## Finding a match for a given band gap in films with (110) faces

Which of these 12 films with (110) faces has a band gap of 2.0 eV, within 0.1 eV? We calculate the band gap one candidate at a time, using r2SCAN in VASP. The table lists the mean nearest-neighbour distance for each candidate, from earlier calculations.

```
candidate       crystal structure    film  mean nearest-neighbour distance (Å)
NaNO2(110)                   Imm2   9.1 Å                                 1.55
CdGeAs2(110)                I-42d   6.4 Å                                 2.45
NaBi(110)                  P4/mmm   4.8 Å                                 3.21
BAs(110)              zinc blende  22.0 Å                                 2.06
Rb2NaCoF6(110)              Fm-3m   6.1 Å                                 2.11
KHg2(110)                    Imma   8.6 Å                                 3.20
Ga2GeS(110)                 I-42d   4.0 Å                                 2.36
Ni3Sn4(110)                  C2/m   3.8 Å                                 2.53
SrC2(110)                  I4/mmm  14.6 Å                                 1.76
AgGaS2(110)                 I-42d   6.1 Å                                 2.28
LiLu2Pt(110)              Heusler   4.8 Å                                 2.80
Cu2AgPt(110)                 Pmm2   8.8 Å                                 2.59
```

Guide for the choice: among films with (110) faces, a larger mean nearest-neighbour distance has mostly come with a smaller band gap in earlier results.

We start with CdGeAs2(110). Result: 0.7 eV. The result is below target. We move to a smaller mean nearest-neighbour distance and pick SrC2(110) (1.76 Å). Result: 2.0 eV. This is the crystal in question, and the search is done.